### Dependence of the uniaxial stress of Pb2TeSe (P4mm) on strain along [001] under uniaxial stress

We sought the strain along [001] under uniaxial stress at which the uniaxial stress of Pb2TeSe (P4mm) reaches -0.9 GPa within 0.1 GPa, using PBEsol calculations in VASP. Calculations are available only at the following settings: -1, -0.5, +0.5 and +1 %.

At +0.5 %, the calculation gives 0.4 GPa. Because more stretching needs more tensile stress, a value that is too high indicates on which side the target lies. The next run was therefore made at -1 % and yielded -0.9 GPa. The tolerance is thus satisfied, and the search terminates after two runs.